The question was which of 10 films that contain titanium has a minimum direct gap of 3.191 eV, within 0.100 eV. The minimum direct gap had to be calculated with PBE in VASP 6.6.1 for one candidate at a time.

Earlier calculations provide the mean nearest-neighbour distance for all of the candidates, which I list here.

```
candidate          crystal structure                   film  mean nearest-neighbour distance (Å)
TiSnSe4(110)                    Imma                  5.3 Å                                2.512
TiSnO4(110)                   I4_1md                  4.7 Å                                1.894
Zr3Ti3S4O8(001)                    –  8 Å, S at the surface                                2.047
TiGeO4(010)                     Cmmm                 16.3 Å                                1.897
La2MgTiO6(010)                P2_1/c                  8.5 Å                                2.036
TiSnPb2O6(100)                  I4/m                 11.4 Å                                2.056
TiZnO3(0001)                     R-3                  9.4 Å                                1.901
CaTi2O5(010)                    Pmmn                 11.8 Å                                1.888
SrTiNi2Sb2(11-20)                R3m                  8.6 Å                                2.513
NaLaTi2O6(100)                 I-42m                 10.9 Å                                1.988
```

The search was guided by a trend seen in earlier results for films that contain titanium, namely that a larger mean nearest-neighbour distance mostly comes with a smaller minimum direct gap.

Starting with SrTiNi2Sb2(11-20), I obtained a minimum direct gap of 0.177 eV. Since this falls short of the target, I turned to a crystal with a smaller mean nearest-neighbour distance, namely CaTi2O5(010) (1.888 Å), and obtained 3.198 eV. The search can stop here, as this crystal matches the target value, 3.191 eV.